We wish to determine the share of Mg replaced by Ca for which MgSe (zinc blende) has a density of 3.20 g/cm³, allowing a tolerance of 0.02 g/cm³. Each trial is a calculation with PBEsol, carried out in the unnamed plane-wave code. Only the settings 0, 16.7, 66.7, 83.3 and 100 % may be used for runs. Intermediate values are not accessible.

The calculation at 66.7 %, our starting point, gives 3.01 g/cm³. Because the value is too low and its dependence on the setting is not yet known, a second run follows at 100 %. It gives 2.88 g/cm³. A straight line through the last two runs reaches the target at about 18 %. The nearest available setting is 16.7 %, which gives 3.21 g/cm³. This lies within the tolerance of the target, and the search ends here after three runs.